At which pressure does SrCaSi (Pnma) have a maximum zone-centre phonon frequency without LO shift of 262.40 cm⁻¹? A deviation of up to 3.00 cm⁻¹ is accepted. The search uses r2SCAN calculations run in the unnamed plane-wave code. Runs are possible only at the following settings: 0, 2, 4 and 8 GPa.

Run 1: 0 GPa. Result: 245.49 cm⁻¹. Step one took the extreme setting. The value came out too low. This leaves settings on a single side. 4 GPa is chosen next. The result is 273.82 cm⁻¹. A linear estimate from the last two runs gives about 2.4 GPa. The closest setting available is 2 GPa. The run there gives 260.51 cm⁻¹. This matches the target of 262.40 cm⁻¹ closely enough. The search ends.